Among 10 crystals with the rock-salt structure that contain nitrogen, one with a Debye temperature of 378 K, within 20 K, is sought. The Debye temperature is obtained with MACE-MPA-0 in MACE, one candidate per run.

The volume per atom of each candidate is known from earlier calculations and is listed below.

| candidate | volume per atom (Å³) |
|---|---|
| SnN | 14.764 |
| CrN | 8.652 |
| AlN | 8.281 |
| InN | 12.931 |
| TiN | 9.527 |
| HfN | 11.648 |
| PaN | 15.239 |
| ThN | 17.437 |
| FeN | 8.535 |
| ZrN | 12.243 |

The candidates are crystals with the rock-salt structure that contain nitrogen. For such crystals with the rock-salt structure that contain nitrogen, earlier results link a larger volume per atom with a lower Debye temperature in most cases. The choice relies on this link. PaN is calculated first and gives 335 K. To bring the value up, SnN is calculated next, with a smaller volume per atom of 14.764 Å³. It yields 382 K. This is within the tolerance. The search ends after two runs with this crystal.